### Control of the band gap of GeO2 (rutile) by biaxial strain in the (001) plane

We searched for the biaxial strain in the (001) plane at which the band gap of GeO2 (rutile) equals 3.471 eV to within 0.010 eV. All runs used HSE06@PBE as implemented in GPAW. The crystal structures had been relaxed beforehand with a different method, PBEsol. Only the settings -1, -0.5, 0, +0.5 and +1 % can be computed.

The starting point was 0 %, which gave 3.420 eV.

Since one run alone gives no direction and the value was too low, a second run followed at +0.5 %. It yielded 3.366 eV.

A straight line through the last two runs reaches the target at about -0.47 %. The nearest available setting is -0.5 %, which gave 3.476 eV.

This meets the tolerance. In total, the search required three runs.